# Screening crystals of space group C2/m for a wanted minimum direct gap

Here the search is over 10 crystals of space group C2/m for a minimum direct gap of 2.626 eV, allowing 0.090 eV. The calculations are done one at a time with PBEsol in SIESTA 5.4.2.

Here is the volume per atom for each candidate, taken from earlier calculations:

```
candidate,volume per atom (Å³)
Sc4AlInN6,11.0
Si5Ge,20.7
Mg3ZnSe4,20.2
LaScAu2O4,16.2
LiN3,10.9
SnPb3Te2Se2,30.7
TaAlN2O,11.7
Ge3SnTe4,27.5
AgNbO3,13.9
KCu3S2,17.2
```

Earlier results show that, for crystals of space group C2/m, those with a larger volume per atom mostly have a smaller minimum direct gap. The choice of candidates follows this. The first candidate is SnPb3Te2Se2, with a minimum direct gap of 0.284 eV. That falls short, so the next candidate is KCu3S2, with a smaller volume per atom of 17.2 Å³. Its result is 0.603 eV. This is too low. Going to a smaller volume per atom leads to Sc4AlInN6, at 11.0 Å³, which gives 1.591 eV. Since the result is too low, I moved to a crystal with a smaller volume per atom, namely LiN3 (10.9 Å³), which gives 3.788 eV. After four runs, the search ends without a match. Going by the results so far and the rule that guided the search, the crystal we want should have a volume per atom between 10.9 Å³ and 11.0 Å³, but none of the candidates left untried falls in that range. The closest result was that of Sc4AlInN6, at 1.591 eV.